In this example, the question is at which strain along [111] under uniaxial stress the band gap of PbSe (rock salt) reaches 0.489 eV, within 0.020 eV. To answer it, we run calculations with rSCAN in GPAW 26.7.0. You cannot pick any value you like here. Runs are possible at -3.6, -2.4, -1.2 and 0 %, and at no other settings.

At 0 %, the first run comes out at 0.592 eV. With the first run at the end of the range and its value too high, the settings on one side are all that is left. The run with -2.4 % gives 0.357 eV. Using a straight line through the two latest results, the estimate is about -1.1 %. The closest setting we can use is -1.2 %, and it yields 0.475 eV. This result is close enough to the target of 0.489 eV, and the search stops here after three runs.